The task was to identify which of 11 silicon vacancies has a defect formation energy of 2.7 eV within 0.2 eV. The defect formation energy was computed successively for individual candidates with PBE in VASP.

The following table gives the outward shift of the neighbours of the candidates, taken from earlier calculations.

```json
[
  {"candidate": "Ni3RuSi8", "crystal structure": "Pm-3m", "defect": "Si vacancy, cell of 23 atoms", "mean outward shift of neighbours (Å)": 0.00},
  {"candidate": "Si2GeN4", "crystal structure": "R3m", "defect": "Si vacancy (4-fold site), cell of 27 atoms", "mean outward shift of neighbours (Å)": 0.23},
  {"candidate": "Si6GeC5", "crystal structure": "P31m", "defect": "Si vacancy (site 3 of 3), cell of 35 atoms", "mean outward shift of neighbours (Å)": 0.06},
  {"candidate": "Ta5Si3", "crystal structure": "P6_3/mcm", "defect": "Si vacancy, cell of 31 atoms", "mean outward shift of neighbours (Å)": 0.00},
  {"candidate": "PdSi", "crystal structure": "Pnma", "defect": "Si vacancy, cell of 31 atoms", "mean outward shift of neighbours (Å)": 0.01},
  {"candidate": "PdPt3Si4", "crystal structure": "Pm", "defect": "Si vacancy (site 1 of 4), cell of 31 atoms", "mean outward shift of neighbours (Å)": 0.00},
  {"candidate": "ZnSiH6", "crystal structure": "Imma", "defect": "Si vacancy, cell of 31 atoms", "mean outward shift of neighbours (Å)": -0.23},
  {"candidate": "TiSi", "crystal structure": "Cmmm", "defect": "Si vacancy, cell of 31 atoms", "mean outward shift of neighbours (Å)": -0.01},
  {"candidate": "Si8Ge7Sn", "crystal structure": "R3m", "defect": "Si vacancy (site 2 of 8), cell of 47 atoms", "mean outward shift of neighbours (Å)": -0.39},
  {"candidate": "V3Si", "crystal structure": "Pm-3n", "defect": "Si vacancy, cell of 31 atoms", "mean outward shift of neighbours (Å)": 0.03},
  {"candidate": "Si8GeC7", "crystal structure": "Pm", "defect": "Si vacancy (site 4 of 8), cell of 31 atoms", "mean outward shift of neighbours (Å)": 0.30}
]
```

For silicon vacancies, earlier results indicate that the defect formation energy is mostly higher where the outward shift of the neighbours is larger. The search made use of this relation.

1. For the Si vacancy in Ni3RuSi8, the first candidate, the calculation yields 1.6 eV.
2. As the result falls short of the target, we turned to a crystal with a larger outward shift of the neighbours, namely the Si vacancy in Si6GeC5 (0.06 Å), which yields 2.7 eV.

This agrees with the target of 2.7 eV within the tolerance, so this crystal is the one sought, identified after two runs.